### Locating the pressure at which FeCo9 (P-6m2) attains a given lattice parameter c

To establish the pressure that gives FeCo9 (P-6m2) a lattice parameter c of 20.074 Å (tolerance 0.010 Å), a series of MACE-MPA-0 calculations was performed with MACE 0.3.16. Runs are available at 0, 1.5, 3, 4.5 and 6 GPa and at no other settings.

An initial calculation at 0 GPa returned 20.268 Å. The next setting, 3 GPa, was selected on physical grounds: the value so far was too high, and pressure usually shortens the lattice parameters. This run gave 20.166 Å. From a linear estimate through the last two runs, the target should be reached at roughly 5.7 GPa. At 6 GPa, the closest accessible setting, the value was 20.073 Å. The result is within the tolerance, and no further runs were needed. In total the search took three runs.